This section determines, by PET-OMAD-S+D3(BJ) calculations in UPET, the pressure that brings the lattice parameter a of MoSeS (Cm) to 24.42 Å with a tolerance of 0.02 Å. Only the settings 0, 0.5, 1, 1.5 and 2 GPa are available for these runs.

At 0 GPa, the starting point, the result is 24.76 Å. It is known that pressure usually shortens the lattice parameters. With the present value too high, the search therefore moves to 0.5 GPa, which returns 24.66 Å. The last two points, joined by a straight line, meet the target at around 1.70 GPa. Taking the nearest available setting, 1.5 GPa, the result is 24.47 Å. The step helped but fell short, and so 2 GPa, beyond it, is tried next. It gives 24.39 Å. The target of 24.42 Å falls between the results for 1.5 GPa and 2 GPa, two neighbouring settings, and outside the tolerance of both. The search therefore closes with no setting found. The nearest result is 24.39 Å, from 2 GPa, and a straight-line estimate places the target at about 1.81 GPa.

The runs described above are listed in the table below in the order in which they were carried out.

| pressure (GPa) | a (Å) |
|---|---|
| 0 | 24.76 |
| 0.5 | 24.66 |
| 1.5 | 24.47 |
| 2 | 24.39 |